An effective electron mass of 0.25 mₑ, within 0.03 mₑ, is sought among 11 crystals of space group P2_1/m that contain sulfur. The effective electron mass of each candidate is obtained separately from a rev-vdW-DF2 calculation in VASP. Earlier calculations have already provided the band gap of every candidate, summarised in the table that follows.

| candidate | band gap (eV) |
|---|---|
| Ca3SO6 | 3.493 |
| Sn2Se3S | 0.470 |
| Sn2SeS | 0.625 |
| PbCSNCl | 2.772 |
| Ge4Te2SeS | 0.362 |
| PtSnSe2S2 | 0.302 |
| Hg2SeS | 0.889 |
| HfS3 | 1.028 |
| AgCSN | 1.898 |
| Sn3SO6 | 2.311 |
| SbAsS2I2 | 1.341 |

Among crystals of space group P2_1/m that contain sulfur, a larger band gap has generally gone together with a larger effective electron mass in earlier results, which helps to decide which candidate to try.

The search opens with AgCSN, for which the result is 0.58 mₑ. Since the result lies above the target, the next candidate should have a smaller band gap. The crystal Sn2SeS, with 0.625 eV, gives 0.21 mₑ. By a linear estimate from the last two results, the target corresponds to a band gap near 0.763 eV. The closest remaining candidate is Hg2SeS (0.889 eV), which yields 0.30 mₑ. The search ends here without a match. Taken together, the results so far and the rule that guided the search place the band gap of the wanted crystal between 0.625 eV and 0.889 eV, yet none of the untried candidates falls in that range. The closest value found was that of Sn2SeS, at 0.21 mₑ.